### Selecting from crystals that contain oxygen by maximum zone-centre phonon frequency without LO shift

We seek, among 16 crystals that contain oxygen, a crystal whose maximum zone-centre phonon frequency without LO shift is 1414.44 cm⁻¹ to within 20.00 cm⁻¹. Each candidate is calculated in turn using PBE in VASP.

Values of mean nearest-neighbour distance for the candidates, known from earlier calculations, are given in the table.

```
candidate      structure  mean nearest-neighbour distance (Å)
Sc2AlCu3O6          C2/m                               1.9087
Na2MgC2O6            R-3                               1.5636
GaInO3               R3c                               2.0008
LiMg6InO8         P4/mmm                               2.0900
Ba2HfTiO6           Amm2                               2.1435
HfSiO4             I-4m2                               1.8433
Na2O        antifluorite                               2.4223
LaNO4           I4_1/amd                               1.5720
Hf3NbO8            P-4m2                               2.0574
NaIO4             I4_1/a                               1.9317
Li2PdO2             Immm                               1.9707
Y2SiGeO7              Cm                               1.7952
Na2TaNbO6           P4mm                               2.0684
Y2Hf2O7            Fd-3m                               2.1276
Mg2ScTaO6           Pmm2                               1.9274
SrZrO3               R3m                               2.1846
```

Earlier results for crystals that contain oxygen show that those with a larger mean nearest-neighbour distance mostly have a lower maximum zone-centre phonon frequency without LO shift. This guides the choice of the next candidate. For HfSiO4, the first candidate, the calculation gives 781.27 cm⁻¹. The result falls short of the target. We therefore choose Na2MgC2O6, whose mean nearest-neighbour distance is smaller (1.5636 Å), and obtain 1404.51 cm⁻¹. The condition is satisfied, and the search is complete after two runs.